### Selecting from crystals that contain tin by minimum direct gap

Our target is a minimum direct gap of 0.53 eV, with a tolerance of 0.09 eV, somewhere among 11 crystals that contain tin. We calculate the candidates one by one with PBEsol in VASP. We start from the mean nearest-neighbour distance of the candidates, taken from earlier calculations and collected in the table below.

| candidate | structure | mean nearest-neighbour distance (Å) |
|---|---|---|
| SnPb5Te6 | C2/m | 3.18 |
| CaTi2SnO6 | P4mm | 1.96 |
| Ba4HfTi2SnO12 | Amm2 | 2.13 |
| Si2Sn | Imm2 | 2.43 |
| Ge3SnTe4 | C2/m | 2.96 |
| HgSn2C3N6 | C2/m | 1.48 |
| Ge4SnTe5 | R3m | 2.88 |
| GeSnO4 | I-4m2 | 1.93 |
| SiGeSn2O8 | P3 | 1.72 |
| Ca2ZrSnO6 | Pmm2 | 2.09 |
| GeSnO4 | Pmn2_1 | 1.94 |

In earlier results for crystals that contain tin, the minimum direct gap has mostly been smaller where the mean nearest-neighbour distance is larger, so the mean nearest-neighbour distance serves as a guide for picking candidates. First up is Ge3SnTe4, with a result of 0.22 eV. The result is below the target. We move to a crystal with a smaller mean nearest-neighbour distance, Ge4SnTe5 at 2.88 Å, and obtain 0.48 eV. Since this matches 0.53 eV within the tolerance, the search ends with this crystal.